**Biaxial strain in the (001) plane as a control on the strain normal to the plane of GaMo3 (Pm-3n)**

We ask at which biaxial strain in the (001) plane the strain normal to the plane of GaMo3 (Pm-3n) reaches 0.421 %, within 0.090 %, and answer this with PET-MAD-S 1.6 calculations in UPET 0.3.1. No settings other than -2, -1, +1 and +2 % were considered in the runs.

We begin at +1 %, where the calculation yields -0.419 %. The current value is too low, and the physics offers a clear guide here: a crystal that is stretched in a plane usually gets thinner across it. Following this, the search turns to -1 %, where the value is 0.437 %. This meets the target of 0.421 % within the tolerance, which concludes the search after two runs. Between the calculated points, exactly 0.421 % corresponds to roughly -0.96 %.